## Volume per atom of Zr3TiN4 (P4/mmm) as a function of biaxial strain in the (001) plane

We search for the biaxial strain in the (001) plane that brings the volume per atom of Zr3TiN4 (P4/mmm) to 11.454 Å³. The tolerance is 0.020 Å³. All runs use PET-MAD-S 1.6 in UPET 0.3.1. We can run at -0.75, 0, +0.75 and +1.5 %. No other settings are possible.

First run: at +1.5 %, the value is 11.894 Å³. The value so far is too high. We know that stretching a crystal usually gives it more volume. This points to 0 % as the next setting. It gives 11.604 Å³.

By a linear estimate, the target lies at about -0.78 %. The next run is at -0.75 %, the nearest available setting. It yields 11.461 Å³. The result lies within the tolerance. No further runs are needed.